### A screen of films with (111) faces for a chosen surface energy

We sought, among 12 films with (111) faces, one with a surface energy of 1.372 J/m², within 0.100 J/m². The surface energy was calculated for one candidate at a time, using PET-OMat-S in UPET 0.3.1. Values of the mean nearest-neighbour distance from earlier calculations are available for all candidates and are collected in the table below.

| candidate | crystal structure | film | mean nearest-neighbour distance (Å) |
|---|---|---|---|
| TiCo3(111) | Cu3Au type | 4.1 Å | 2.43 |
| Zr3Cd(111) | Cu3Au type | 5.1 Å | 3.02 |
| Sn(111) | fcc | 13.9 Å | 3.29 |
| Mg2Ge(111) | antifluorite | 11.0 Å | 2.74 |
| Cr(111) | bcc | 4.9 Å | 2.25 |
| CeAl3(111) | Cu3Au type | 5.0 Å | 2.87 |
| CuAu3(111) | Cu3Au type | 9.2 Å | 2.79 |
| Cu3Pt(111) | Cu3Au type | 4.2 Å | 2.56 |
| CoSi2(111) | fluorite | 18.4 Å | 2.31 |
| Mo(111) | bcc | 7.3 Å | 2.58 |
| GaFe3(111) | Cu3Au type | 6.3 Å | 2.53 |
| Ni(111) | fcc | 6.0 Å | 2.46 |

Earlier results for films with (111) faces show that those with a larger mean nearest-neighbour distance mostly have a lower surface energy, and this trend guided the choice of candidates.

Starting with Mo(111), we obtain a surface energy of 3.067 J/m². Being too high, the value calls for a larger mean nearest-neighbour distance. For Zr3Cd(111), with 3.02 Å, the result is 1.376 J/m². Zr3Cd(111) meets the target with 1.376 J/m², after two runs.